For NaS (P6_3/mmc), the aim is a minimum direct gap of 1.682 eV, within 0.003 eV. The biaxial strain in the (11-20) plane is varied, and each setting is calculated with SCAN in GPAW. The crystal structures were relaxed beforehand with PBEsol. No settings other than -3, -1.5, 0, +1.5 and +3 % can be run.

The search begins at 0 %, which yields 1.672 eV. Since the value is too low and one run gives no trend, a further run follows at +1.5 %. It gives 1.589 eV. Since the last step went the wrong way, -1.5 % is tried instead. It gives 1.680 eV. This result is within the tolerance. No further run is needed.